# Searching crystals that contain potassium for a given band gap

Which of 9 crystals that contain potassium has a band gap of 0.823 eV, within 0.090 eV? This is answered by calculating the band gap of one candidate at a time, with WC in Elk. Before these calculations, all structures were relaxed with a different method, PBEsol. Each candidate's mean atomic mass was available from the start and is listed below.

```
candidate	mean atomic mass (u)
K2AgCl3 (P-3m1)	48.74
K2AgI3 (P-3m1)	94.46
KZnP (P-6m2)	45.15
KScO2 (R-3m)	29.01
KCdF3 (cubic perovskite)	41.70
KYSO (Pmm2)	44.02
CsK3 (P4/mmm)	62.55
K4AgAuP2 (C2/m)	65.40
K2AuP (Cmcm)	76.53
```

Among crystals that contain potassium, earlier results suggest that the band gap mostly falls as the mean atomic mass rises. The search uses this to choose the next candidate.

First, K2AgCl3 is calculated. Its band gap is 2.712 eV.

Too high, so the next choice is K2AuP, whose mean atomic mass is higher (76.53 u). The result is 0.820 eV.

This crystal fits the search, and no further candidates are needed.